Calculations with PBE, performed in VASP, are used to find the biaxial strain in the (001) plane at which Sr2Bi2BrClO4 (Amm2) has a density of 6.11 g/cm³, allowing a deviation of 0.01 g/cm³. Calculations are available only at the settings -2.25, -1.5, -0.75 and 0 %.

The search begins at -0.75 %, where the result is 6.00 g/cm³.

At this stage the value was too low. It is known that stretching a crystal usually lowers its density. The search therefore turned to -1.5 %, and the result was 6.06 g/cm³.

From the last two runs, a linear estimate puts the target at roughly -2.13 %. At -2.25 %, the nearest setting available, the result is 6.11 g/cm³.

This meets the target of 6.11 g/cm³ within the tolerance, and the search concludes after three runs.